# BaSnO3 (cubic perovskite): setting the shear modulus by changing the pressure

For BaSnO3 (cubic perovskite), the pressure is changed until the shear modulus is 105.09 GPa, within 2.00 GPa. All runs are done with PET-OMAD-S in UPET. Only the values 0, 5, 10 and 20 GPa can be sampled in the calculations.

The first run, at 10 GPa, gives 111.13 GPa.

The value is too high. A second run, at 5 GPa, is needed to see which way to go. It gives 104.01 GPa.

With 104.01 GPa at 5 GPa, the target of 105.09 GPa is met. In total, two runs were made.

Between the runs, an interpolation puts the exact value of 105.09 GPa at about 5.76 GPa.